## Which of the crystals of three elements has the wanted bulk modulus

The task is to find a crystal with a bulk modulus of 238.9 GPa, within 8.0 GPa, among 13 crystals of three elements. Each candidate is calculated separately with PBE in the unnamed code. The volume per atom of each candidate has been calculated before. The table that follows reports these results.

```
candidate,volume per atom (Å³)
Ge2Sn3C (P3m1),25.3
Zr2CN (P4/mmm),12.6
GaAlAs2 (R3m),23.6
SnCO4 (P2_1),11.9
Al4As2S3 (P-6m2),20.1
ZnAgPt2 (P4/mmm),15.6
In4SbP3 (P3m1),28.8
ZnCd3Se4 (Pmm2),28.1
ScInO3 (R3c),12.6
IrWO4 (P2_1/c),11.3
Sb2Te2Se (P2_1/m),33.1
ZrVSi2 (Pmmm),15.6
GeSn5N8 (Pm),16.2
```

Among crystals of three elements, a larger volume per atom has in earlier results mostly gone together with a lower bulk modulus. The search draws on this tendency. For Sb2Te2Se, the first candidate, the calculation yields 14.1 GPa. The next candidate, IrWO4, has a smaller volume per atom of 11.3 Å³, since the last result was too low. It gives 241.7 GPa. With this result the target is met within the tolerance. This crystal is the answer, and the search took two runs.